We want the shear strain between [001] and [110] at which AlAs (zinc blende) has a minimum direct gap of 3.791 eV, to within 0.020 eV. The runs use TASK in VASP 6.6.1. Structure relaxation was done separately, with r2SCAN. The available settings are 0, +1.5, +3 and +4.5 %. There are no runs at any other setting.

First run, at +1.5 %: 3.705 eV. Too low, and one run alone gives no direction. At +4.5 % the result is 3.466 eV. Draw a straight line through the last two points: it hits the target near +0.4 %. We take 0 %, the closest setting, and get 3.787 eV. This lies within the tolerance of the target, and the search is done.